Goal: pick, from 15 crystals of space group Pm, a crystal with a mean nearest-neighbour distance of 2.423 Å within 0.020 Å. The mean nearest-neighbour distance comes from MACE-MPA-0 runs in MACE, one candidate at a time. The table below lists the known mean atomic mass of each candidate.

| candidate | mean atomic mass (u) |
|---|---|
| Al4Ga4As5N3 | 50.2 |
| Co2NiIrGe4 | 82.4 |
| BaZrAl4Si3Ge | 49.3 |
| ScGa3In2N6 | 47.3 |
| ZrHf2TiO8 | 52.0 |
| Pt3RuSi2Ge2 | 111.0 |
| NiPdRu6Si4 | 73.7 |
| Ti4Ni3RuSi4 | 48.4 |
| MgSnO2 | 43.8 |
| MgZn3Se4 | 67.0 |
| BaTi2PbO6 | 53.6 |
| Fe2NiPdB4 | 40.0 |
| Co6NiRu | 64.2 |
| Al4In4SbAs7 | 75.8 |
| Ru2W2Si7Ge | 69.9 |

For crystals of space group Pm, earlier results link a higher mean atomic mass to a larger mean nearest-neighbour distance in most cases, and the search follows this trend.

The search begins with Fe2NiPdB4. Its mean nearest-neighbour distance comes out at 1.973 Å. The result falls short of the target. We move to a higher mean atomic mass and take NiPdRu6Si4 (73.7 u), which yields 2.438 Å. That value meets the target, which identifies this crystal and ends the search.